Finding a target formation energy among crystals that contain germanium

Candidates come from a set of 10 crystals that contain germanium, and PBE calculations in GPAW 26.7.0 give the formation energy of each in turn until one reaches -0.4328 eV/atom, within 0.0400 eV/atom. The table below collects the volume per atom of the candidates from earlier calculations.

| candidate | volume per atom (Å³) |
|---|---|
| BeGeAs2 (R3m) | 20.416 |
| NbSi4Ge6Sn (C222) | 23.829 |
| Hf3Ge2 (P4/mbm) | 19.050 |
| Co3PdSiGe (Pmma) | 12.416 |
| HfSi2Ge2C (P3m1) | 16.733 |
| Si2GeSnO8 (Pm) | 9.565 |
| SiGe5 (P-62m) | 23.259 |
| NbWSi2Ge2 (Cmmm) | 15.059 |
| Ti3V3GaGe (R3) | 14.945 |
| Sc2Ge2B (I4/mmm) | 18.992 |

The choice follows a trend in earlier results for crystals that contain germanium: where the volume per atom is larger, the formation energy is mostly higher as well.

A calculation on HfSi2Ge2C opens the search and returns 0.1895 eV/atom. Too high, so we turn to Co3PdSiGe, whose volume per atom of 12.416 Å³ is smaller. It gives -0.2232 eV/atom. Joining the last two results by a straight line gives a volume per atom of roughly 10.224 Å³. We take Si2GeSnO8 (9.565 Å³), the nearest candidate left, and obtain -1.9801 eV/atom. No untried candidate has volume per atom between 9.565 Å³ and 12.416 Å³, which is where the results and the search rule place the wanted crystal. The search therefore ends here. The closest value comes from Co3PdSiGe, with -0.2232 eV/atom.